Among 11 crystals of space group F222, one with a Debye temperature of 240.18 K within 20.00 K is sought. Candidates are calculated one after another using PET-OMat-S in UPET.

The table below lists the candidates together with their known mean atomic mass.

| candidate | mean atomic mass (u) |
|---|---|
| ZnCdSb4 | 111 |
| ZnCdAs4 | 80 |
| HfTiSi4 | 56 |
| ZnCdP4 | 50 |
| TiTaSi4 | 57 |
| ZnCdBi4 | 169 |
| TiWSi2Ge2 | 72 |
| HfSiGe | 93 |
| TiNbGe4 | 72 |
| TiVSi4 | 35 |
| ScVSi4 | 35 |

For crystals of space group F222, previous results show a lower Debye temperature in most cases where the mean atomic mass is higher. This relation directs the search. HfTiSi4 is taken first and gives 511.21 K. A result above the target calls for a crystal with a higher mean atomic mass. The next candidate, ZnCdSb4 (111 u), gives 171.71 K. The last two results, taken on a straight line, point to a mean atomic mass of about 100 u. The closest remaining crystal, HfSiGe with 93 u, gives 390.17 K. The search ended without a match. The results so far and the rule that guided the search place the wanted crystal at a mean atomic mass between 93 u and 111 u, but none of the untried candidates lies in that range. The closest result was that of ZnCdSb4, at 171.71 K.